Here we go through 15 crystals of space group Fm-3m that contain oxygen, calculating the density of one at a time with MACE-MPA-0 in MACE 0.3.16, until one reaches 7.878 g/cm³ within 0.100 g/cm³. We already know the mean atomic mass of all candidates. It is listed here.

| candidate | mean atomic mass (u) |
|---|---|
| Na2NbVO6 | 29 |
| Ba2TaRuO6 | 65 |
| CaTi2SnO6 | 35 |
| Ba2SbPO6 | 52 |
| ZrHfPb2O6 | 78 |
| SrTi2PbO6 | 49 |
| Ba2HfRuO6 | 65 |
| Ba2NiWO6 | 61 |
| Ba2CrReO6 | 61 |
| Sr2GaSbO6 | 46 |
| Sr2HfSiO6 | 48 |
| K2TaSbO6 | 48 |
| LaYAl2O6 | 38 |
| Sr2HfTiO6 | 50 |
| Rb2TaNbO6 | 54 |

For crystals of space group Fm-3m that contain oxygen, earlier results suggest that the mean atomic mass and the density tend to rise together. That helps in choosing which candidate to try.

The search begins with CaTi2SnO6. Its calculated density is 4.829 g/cm³.

That falls short. A crystal with a higher mean atomic mass is next, namely Ba2TaRuO6 at 65 u, giving 7.836 g/cm³.

This crystal meets the target of 7.878 g/cm³, so the search stops after two runs.